Finding the pressure that gives MgZn5Sb4 (P-42m) a desired mean nearest-neighbour distance

We want to find the pressure at which MgZn5Sb4 (P-42m) has a mean nearest-neighbour distance of 2.7347 Å, to within 0.0060 Å, using SevenNet-0 calculations in SevenNet 0.13.0. Calculations are available only at the following settings: 0, 1.5, 3 and 4.5 GPa.

Starting at 0 GPa, the result is 2.7513 Å. With the result too high, we can rely on a simple physical fact: pressure usually brings the atoms closer together. The setting that this suggests next is 3 GPa, and it gives 2.6993 Å. From a linear estimate based on the last two runs, the target should be reached near 1.0 GPa. The closest setting we can use is 1.5 GPa, and it yields 2.7229 Å. Between 0 GPa and 1.5 GPa the result passes through 2.7347 Å, but no available setting lies close enough to it. The best we can offer is 1.5 GPa, which gives 2.7229 Å. If the results change linearly between the two settings, the target would be met at about 0.9 GPa.

For reference, all of the runs discussed so far are collected in the following table in the order in which they were made.

| pressure (GPa) | mean nearest-neighbour distance (Å) |
|---|---|
| 0 | 2.7513 |
| 3 | 2.6993 |
| 1.5 | 2.7229 |